### The mean nearest-neighbour distance of CoSi2 (fluorite) as the biaxial strain in the (001) plane is varied

In this exercise we ask at which biaxial strain in the (001) plane the mean nearest-neighbour distance of CoSi2 (fluorite) reaches 2.2825 Å, within 0.0010 Å. We answer the question with LDA calculations in VASP 6.6.1. The calculations in this exercise can only be run at the following settings: -2, -1, 0, +1 and +2 %.

Our first run is at 0 %, and it comes out at 2.2888 Å. Our current result is too high, and we know that stretching a crystal usually moves its atoms apart. This tells us which side of the range to search, and the next run, with −2 %, gives 2.2783 Å. Fitting a straight line through the last two runs, we expect the target at about −1.2 %, so the next run is at −1 %, the nearest possible setting. It gives 2.2831 Å. That is close enough to the target of 2.2825 Å, and the search stops after three runs.